Screening crystals that contain magnesium for a wanted value of longitudinal speed of sound

Question: which of these 12 crystals that contain magnesium reaches a longitudinal speed of sound of 4.24 km/s, within 0.10 km/s? I answer it by calculating candidates one by one with LDA in SIESTA.

Here is the mean nearest-neighbour distance of each candidate as known from earlier calculations.

```
candidate      structure  mean nearest-neighbour distance (Å)
Mg2Sn       antifluorite                                2.897
MgZnO2              P3m1                                1.955
Mg2SiGeAs4           I-4                                2.428
Mg2SeS                Cm                                2.470
Mg2SeS              P3m1                                2.473
MgZnSn2O6             R3                                2.023
MgZn2SeS2          I-4m2                                2.346
Mg3Te2Se           I-4m2                                2.681
MgZnSe2             P3m1                                2.469
Mg3ZnO4             Cmmm                                2.086
MgCdGe2As4           I-4                                2.483
Mg3CdTe4           P-43m                                2.774
```

I choose using a trend from earlier results for crystals that contain magnesium: where the mean nearest-neighbour distance is larger, the longitudinal speed of sound is mostly lower.

The first candidate is Mg2SeS (P3m1). Its longitudinal speed of sound is 5.22 km/s. To bring the value down I need a larger mean nearest-neighbour distance, so I calculate Mg3Te2Se (2.681 Å) and find 4.03 km/s. The value is too low, so the next candidate is MgCdGe2As4, with a smaller mean nearest-neighbour distance of 2.483 Å. It yields 4.46 km/s. Answer: no match found. Going by the results so far and the rule I followed, the mean nearest-neighbour distance of the wanted crystal should lie between 2.483 Å and 2.681 Å. No untried candidate falls in this interval. The nearest value came from Mg3Te2Se, with 4.03 km/s.